We look for the strain along [001] under uniaxial stress at which the minimum direct gap of BaCu2O2 (I4_1/amd) reaches 1.26 eV within 0.01 eV, and answer this with PBEsol calculations in Quantum ESPRESSO. The available settings are 0, +1, +2 and +3 %, and no others.

We start at +1 % and obtain 1.36 eV. Since the result is too high and one run does not fix the direction, a second run follows at +3 %. It gives 1.49 eV. From a linear estimate through the last two runs, the target lies at about -0.5 %. The closest setting we can use is 0 %, which gives 1.26 eV. The result meets the target within the tolerance, and the search stops after three runs.